The question here is which of 9 crystals that contain indium has a volume per atom of 30.6 Å³, within 0.7 Å³. The volume per atom is calculated for one candidate at a time with PET-OMat-S+D3(BJ) in UPET.

The table below gives the mean atomic mass of each candidate, which is available before the search begins.

| candidate | structure | mean atomic mass (u) |
|---|---|---|
| Ga3InN4 | R3m | 48 |
| AlIn3N4 | P-43m | 53 |
| YAl2InN4 | P4/mmm | 39 |
| GaIn3Sb2As2 | Pmm2 | 101 |
| InF3 | P-3m1 | 43 |
| InP | R-3m | 73 |
| AlIn2SbAs2 | P3m1 | 88 |
| InTe | C2/m | 121 |
| KInSe2 | I-42d | 78 |

In earlier results for crystals that contain indium, crystals whose mean atomic mass is higher mostly have a volume per atom that is larger, which serves as a guide for the selection.

For InP, the first crystal calculated, the volume per atom is 25.7 Å³. Since the result lies below the target, a crystal with a higher mean atomic mass is taken next: AlIn2SbAs2, at 88 u, which gives 28.5 Å³. Drawing a straight line through the two most recent results places the target near a mean atomic mass of 99 u. The nearest remaining crystal is GaIn3Sb2As2, at 101 u, which yields 30.2 Å³. This crystal is therefore the one the search was looking for, and the search ends after three runs.